## The band gap of crystals that contain hafnium and a search for a target value

The task is to find, among 12 crystals that contain hafnium, a crystal whose band gap is 5.707 eV to within 0.200 eV. I run rSCAN calculations in Quantum ESPRESSO for one candidate after another. For the structures themselves I relied on a prior relaxation with PBEsol. For every candidate I already know the mean atomic mass, as the following table shows.

```
candidate          mean atomic mass (u)
Ba2ZrHfO6 (I4/m)                  64.04
ZrHfSi2O8 (I-4m2)                 37.82
Hf2Ti5N7 (Immm)                   49.60
Sr2ZrHfO6 (Amm2)                  54.09
Sr2HfTiO6 (Fm-3m)                 49.76
ZrHfN2 (P-6m2)                    74.43
Sr2HfTiO6 (Amm2)                  49.76
HfSiO4 (I4_1/amd)                 45.10
Hf2Nb3C2N3 (C2/m)                 70.17
Li8HfO6 (R-3)                     22.00
Y2Hf2O7 (Fd-3m)                   58.80
HfN (rock salt)                   96.25
```

Within crystals that contain hafnium, the earlier data show that a higher mean atomic mass usually means a smaller band gap. This guides which crystal I look at next.

1. First I calculate Hf2Ti5N7, which gives 0.000 eV.
2. Since the value is too low, I choose a crystal with a lower mean atomic mass, namely Li8HfO6 at 22.00 u. Its result is 5.782 eV.

So this is the crystal the search was after, and I stop here.